Which pressure brings the band gap of HfWO5 (Pmn2_1) to 0.78 eV, give or take 0.01 eV? The answer comes from PBE calculations in GPAW 26.7.0 with local orbitals. At present, the runs are limited to 0, 2.5, 5 and 10 GPa.

The first run, at 0 GPa, gives 0.82 eV. Starting from an end of the range produced a value that was too high, so all remaining candidates lie on one side. Next in line is 5 GPa, with a result of 0.70 eV.

The last two runs, joined by a straight line, point to about 1.7 GPa. The nearest setting available is 2.5 GPa, and it gives 0.78 eV. This is within the tolerance, so the search ends here.